Among 14 crystals that contain platinum, we look for one whose maximum zone-centre phonon frequency without LO shift equals 369.62 cm⁻¹ within 6.00 cm⁻¹. GPAW 26.7.0 calculates the maximum zone-centre phonon frequency without LO shift at the PBEsol level for one candidate at a time.

For each candidate, the bulk modulus is known from earlier calculations and appears in the following table.

```
candidate      structure  bulk modulus (GPa)
Li2CdPt            F-43m               75.31
PtWMo2            P4/mmm              297.01
HfPtGe      half-Heusler              165.30
LiIn2Pt          Heusler              100.35
TiAlCuPt           F-43m              179.11
ScPt3         Cu3Au type              225.25
Ti2Pt2SiGe           R3m              173.71
LiCdPtSn           F-43m              100.20
Pd3Pt         Cu3Au type              227.08
ZnPt3         Cu3Au type              245.16
CePt           CsCl type              108.77
LiAgPtSn           F-43m              115.03
InPt3         Cu3Au type              227.20
LiCd2Pt          Heusler              101.00
```

For crystals that contain platinum, earlier results link a higher bulk modulus to a lower maximum zone-centre phonon frequency without LO shift in most cases, and the search follows this trend.

We start with LiCd2Pt, which gives 325.38 cm⁻¹. The value undershoots, so we select Li2CdPt, whose bulk modulus of 75.31 GPa is lower. This gives 373.47 cm⁻¹. That result matches the target within the tolerance, and this crystal is the one the search looks for.